**Thickness of a film with (001) faces as a handle on the ionisation energy of ZnS (P4_2/mnm)**

Using HSE06@PBE in GPAW 26.7.0, we vary the thickness of a film with (001) faces for ZnS (P4_2/mnm) until its ionisation energy comes to 6.85 eV, within 0.01 eV. Structure relaxation had been done separately, with r2SCAN. Only the settings 3.8, 7.6, 11.4 and 15.2 Å are available for runs.

The first run, at 3.8 Å, gives 7.30 eV. An extreme setting was used first, and the result was too high. The remaining candidates all lie on one side of it. Next is 7.6 Å, with a result of 6.98 eV. The last step went the right way but not far enough, so we go further, to 11.4 Å. It gives 6.87 eV. We are closer, but not there yet. Going further, to 15.2 Å, gives 6.85 eV. This is within the tolerance, so the search ends here.